# Finding the pressure that gives K3Bi (Fm-3m) a chosen mean nearest-neighbour distance

This section describes a search: at which pressure does the mean nearest-neighbour distance of K3Bi (Fm-3m) come to 3.62 Å, within 0.01 Å? The calculations were done with PBEsol, using VASP. For this question the available settings are 0, 0.5, 1 and 1.5 GPa. Intermediate values cannot be run.

At 0 GPa, the first calculation gives 3.70 Å. The result so far is too high, and pressure usually brings the atoms closer together. On that basis the search continues with 1 GPa, which returns 3.62 Å. This is within the tolerance, so the search ends here.